Among 11 films with (010) faces, we are looking for a band gap of 2.25 eV, within 0.09 eV, calculating one candidate after another with r2SCAN in the unnamed plane-wave code. For each candidate, the mean nearest-neighbour distance is known from calculations done before. The values are:

| candidate | crystal structure | film | mean nearest-neighbour distance (Å) |
|---|---|---|---|
| AlInBi2(010) | Amm2 | 12.1 Å | 2.926 |
| MgZnO2(010) | Pmc2_1 | 22.4 Å | 1.946 |
| YS2(010) | C2/m | 8.5 Å | 2.471 |
| Cu2GeS3(010) | Imm2 | 5.5 Å | 2.200 |
| NiPtSiGe(010) | P2_1/m | 7.1 Å | 2.306 |
| Mg2ZnCdO4(010) | Amm2 | 12.0 Å | 1.959 |
| MgZn2O3(010) | Imm2 | 9.8 Å | 1.919 |
| NiPtGe2(010) | Pmn2_1 | 5.6 Å | 2.353 |
| Al5Ga5In5Sb6As9(010) | – | 10 Å, Sb at the surface | 2.520 |
| Pb7Se2S5(010) | C2/m | 8.5 Å | 2.750 |
| Ta3WMo2(010) | Amm2 | 9.6 Å | 2.613 |

For films with (010) faces, past results suggest that a smaller band gap usually comes with a larger mean nearest-neighbour distance. We pick candidates with that in mind.

The search opens with NiPtGe2(010). Its band gap is 0.00 eV. Too low. Going to a smaller mean nearest-neighbour distance, we tried MgZn2O3(010) (1.919 Å) and got 2.25 eV. This crystal meets the target of 2.25 eV, which completes the search.